Which of 11 crystals that contain rubidium has a band gap of 7.70 eV, within 0.20 eV? I calculate the band gap with HSE06@PBE in GPAW, one candidate at a time. The geometries used here had been relaxed with PBEsol in advance. The table gives the known mean atomic mass of each candidate.

```
candidate  structure  mean atomic mass (u)
RbBaI3          Pnma                   121
Rb2Zr2O5      P4/mmm                    48
RbLiTa2O6     P4/mmm                    55
Rb2MgZnF6     P4/mmm                    37
RbLiMgF4      P4/mmm                    28
Rb2S3         Cmc2_1                    53
RbAu3PBr        P3m1                   131
Rb2Se3        Cmc2_1                    82
RbLaS2          R-3m                    72
RbYS2           R-3m                    60
Rb3AgBr4       Pm-3m                    85
```

Earlier results for crystals that contain rubidium show that those with a higher mean atomic mass mostly have a smaller band gap. I used this to choose among the candidates.

Starting with Rb2S3, I obtain a band gap of 2.36 eV.

Since the value is below the target, I choose RbLiMgF4, whose mean atomic mass is lower at 28 u. Its result is 7.77 eV.

The target is met by RbLiMgF4, at 7.77 eV, after two runs.